### Tuning the minimum optical phonon frequency of SiGe3 (P2_1/m) by biaxial strain in the (001) plane

Which biaxial strain in the (001) plane gives SiGe3 (P2_1/m) a minimum optical phonon frequency of 59.08 cm⁻¹, within 0.60 cm⁻¹? This is determined with LDA in CP2K. The available settings are limited to -2, -1, 0, +1 and +2 %.

First run at -2 %: 49.72 cm⁻¹. The result of the first run, made at an end of the range, is too low. Only settings on one side are left, and 0 % comes next, giving 56.61 cm⁻¹. A linear estimate through the last two results gives about +0.7 %. Nearest available is +1 %: 59.33 cm⁻¹. This meets the target within the tolerance. The search ends after three runs.